AlBAs2 (R3m) and thickness of a film with (11-20) faces: a step-by-step search for a wanted mean nearest-neighbour distance

Here we search for the thickness of a film with (11-20) faces that brings the mean nearest-neighbour distance of AlBAs2 (R3m) to 2.1636 Å, to within 0.0005 Å. Each trial is a calculation with PBE in GPAW 26.7.0. Only 3.7, 5.6, 7.4 and 9.3 Å are available as settings for the runs, and any answer must be chosen from among them.

Our first calculation, at 9.3 Å, yields 2.1667 Å. Since the first run sat at the edge of the available settings and its value was too high, all remaining candidates lie on one side. Of these, 7.4 Å comes next, and it gives 2.1647 Å.

We moved the right way, but the target has not been reached yet. The next run, further on at 5.6 Å, gives 2.1635 Å. The result lies within the tolerance, which means the search is finished. Reaching 2.1636 Å took three runs.